## Looking through crystals that contain hafnium for the formation energy we are after

We have 12 crystals that contain hafnium. We want one with a formation energy of -1.5857 eV/atom, give or take 0.1000 eV/atom. Each candidate is calculated separately with r2SCAN in VASP. The table below lists the mean nearest-neighbour distance for each candidate. These values come from earlier calculations.

| candidate | mean nearest-neighbour distance (Å) |
|---|---|
| ZrHf2CN2 (Pm) | 2.2713 |
| ZrHf3Nb4N8 (P-6m2) | 2.2201 |
| HfAl2O5 (Cmcm) | 1.8760 |
| ZrHfTi2Se8 (C222) | 2.5702 |
| ZrHf2NbO8 (P2) | 2.0456 |
| Ba2HfTiO6 (P4mm) | 2.1452 |
| Hf3NbSi8 (C222) | 2.5946 |
| HfNiGe2 (Pmn2_1) | 2.4654 |
| Hf8C3N3 (Cm) | 2.2382 |
| BaCaZrHfO6 (Pm) | 2.1508 |
| HfTiC2 (P4/mmm) | 2.2452 |
| HfTiNbN3 (P-3m1) | 2.1792 |

Here is a rule of thumb for crystals that contain hafnium. When the mean nearest-neighbour distance is larger, the formation energy is mostly higher, too. Earlier results support this, and we use it to choose.

We calculate HfTiNbN3 first and get -1.7111 eV/atom. That is too low. So we want a crystal whose mean nearest-neighbour distance is larger. We take ZrHf3Nb4N8, with a mean nearest-neighbour distance of 2.2201 Å. It gives -1.6201 eV/atom. That is close enough to the target. This crystal is the one, and it took two runs to find.